## Which of the crystals that contain tellurium came closest to the wanted minimum direct gap

In this example we had 15 crystals that contain tellurium and wanted to find one with a minimum direct gap of 0.846 eV, within 0.100 eV. We calculated the minimum direct gap with PBE0 in VASP, one candidate at a time. The structures used here came from an earlier relaxation with PBEsol.

To guide the search, we used the mean atomic mass, which was already known for all candidates. The table below gives it.

```
candidate     structure  mean atomic mass (u)
B2Te5              I4/m                    94
Hg4TeSeS2          P3m1                   134
BaAuTeF          P4/nmm                   120
RbK3Na4Te4        P-43m                    67
Zn4TeSeS2          P3m1                    67
ZnTe           wurtzite                    96
MgZn2TeSe2         P3m1                    73
HgTe        zinc blende                   164
Sc2GeTe4          I-4m2                    96
SnPb3Te4           Cmmm                   156
SrTe          rock salt                   108
MgHg4Te5          I-4m2                   146
Cd3Te2Se           Imm2                   112
CdHgTeSe           P3m1                   130
Ta2Te2O9           Fdd2                    59
```

Our choice was guided by earlier results for crystals that contain tellurium. In those, a higher mean atomic mass had mostly come with a smaller minimum direct gap. The search started with B2Te5. The calculation gave 2.055 eV. Too high. We moved to a crystal with a higher mean atomic mass and chose CdHgTeSe, at 130 u. Its result was 1.133 eV. The last two results defined a straight line, which met the target at a mean atomic mass of about 141 u. We chose MgHg4Te5 (146 u) as the closest match and obtained 0.780 eV. The value lay within the tolerance, so this crystal was the one, and the search was complete after three runs.